## Determination of the share of Sn replaced by Pb at which Si3Ge2Sn3C4 (Cm) attains a prescribed formation energy

At which share of Sn replaced by Pb does the formation energy of Si3Ge2Sn3C4 (Cm) come to 0.71 eV/atom, within 0.01 eV/atom? Calculations with PBEsol, carried out in VASP, are used to answer this. Runs are possible at 0, 33.3, 66.7 and 100 %, and at no intermediate or other setting.

At 66.7 %, the first calculation yields 0.63 eV/atom. The result lies below the target, and one run alone does not indicate the direction of change. A second run at 33.3 % gives 0.62 eV/atom.

The last step took the result further from the target, so the search turns to 100 %, on the other side. It gives 0.71 eV/atom. This lies within the tolerance of the target value, and no further runs are needed.